Search over biaxial strain in the (0001) plane for a target band gap of HfCdB2O6 (R-3)

For HfCdB2O6 (R-3), I searched for the biaxial strain in the (0001) plane that brings the band gap to 5.58 eV ± 0.01 eV. All runs used HSE06@PBE in GPAW 26.7.0. The geometries come from a prior relaxation with PBEsol. Only the settings 0, +0.8, +1.6 and +2.4 % are open to me for calculations.

Starting point: +2.4 %, result 5.46 eV. I started at the end of the available range and got a value that was too low. That leaves only the settings on one side, and I continued with +0.8 %, which gave 5.68 eV. A straight line through the last two runs reaches the target at about +1.53 %. The nearest available setting is +1.6 %, which gave 5.58 eV. The result lies within the tolerance of the target, so no further runs are needed.